# Selection of a crystal by density of states near the Fermi level from crystals that contain lanthanum

We sought, among 8 crystals that contain lanthanum, a crystal with a density of states near the Fermi level of 0.34 states/eV per atom to within 0.03 states/eV per atom. Candidates were calculated one after another with PW91 using Quantum ESPRESSO. For each candidate, the volume per atom is already available from earlier calculations and is given in the table below.

```json
[
  {"candidate": "La3Sn (Cu3Au type)", "volume per atom (Å³)": 32.147},
  {"candidate": "LaRu2 (P6/mmm)", "volume per atom (Å³)": 22.859},
  {"candidate": "LaGa2 (P6/mmm)", "volume per atom (Å³)": 24.066},
  {"candidate": "LaIrSi3 (I4mm)", "volume per atom (Å³)": 18.340},
  {"candidate": "LaCu2 (P6/mmm)", "volume per atom (Å³)": 20.820},
  {"candidate": "LaPd2 (P6/mmm)", "volume per atom (Å³)": 22.906},
  {"candidate": "LaIn3 (Cu3Au type)", "volume per atom (Å³)": 27.576},
  {"candidate": "LaRhSi3 (I4mm)", "volume per atom (Å³)": 18.222}
]
```

Among crystals that contain lanthanum, a larger volume per atom has mostly been found together with a higher density of states near the Fermi level in earlier results, and the selection of candidates was guided accordingly. The calculation for LaGa2, taken first, gives 0.54 states/eV per atom. With the value above the target, the search moved to LaCu2, a crystal with a smaller volume per atom (20.820 Å³), which gives 0.62 states/eV per atom. The value for LaCu2 departs further from the target, against the expected trend, so the volume per atom evidently does not determine the outcome alone. To lower the result, we selected a crystal with a smaller volume per atom: LaRhSi3, at 18.222 Å³. Its calculation yields 0.36 states/eV per atom. As this value matches the target within the tolerance, the search ends with this crystal, after three runs in total.